## Target uniaxial stress of CsSnI3 (cubic perovskite): scan over strain along [001] under uniaxial stress

We searched for the strain along [001] under uniaxial stress that brought the uniaxial stress of CsSnI3 (cubic perovskite) to 0.46 GPa, within 0.06 GPa, using r2SCAN calculations in VASP. Runs could be carried out only at -1.6, -0.8, +0.8 and +1.6 %.

The search began with a run at −1.6 % and a result of −0.71 GPa. Because more stretching needs more tensile stress, a value that was too low pointed towards +0.8 %. The run at +0.8 % gave 0.31 GPa. The result improved but still missed the target, so the search moved further, to +1.6 %, giving 0.59 GPa. Both +0.8 % and +1.6 % were run, and their results bracketed 0.46 GPa without either falling inside the tolerance. The nearer one was +1.6 %, which gave 0.59 GPa. Joining the two results by a straight line suggested that the target would be met at about +1.23 %.